At which biaxial strain in the (001) plane the volume per atom of Si6Ge5Sn5 (Cm) reaches 25.490 Å³, within 0.030 Å³, is determined below by a series of PBEsol calculations in GPAW. The available runs are restricted to the settings 0, +0.75, +1.5 and +2.25 %.

Starting at 0 %, the calculation returns 25.014 Å³.

As the current value is too low and stretching a crystal usually gives it more volume, the search moves to +1.5 %. The result there is 25.478 Å³.

This meets the target within the tolerance, and the search is concluded.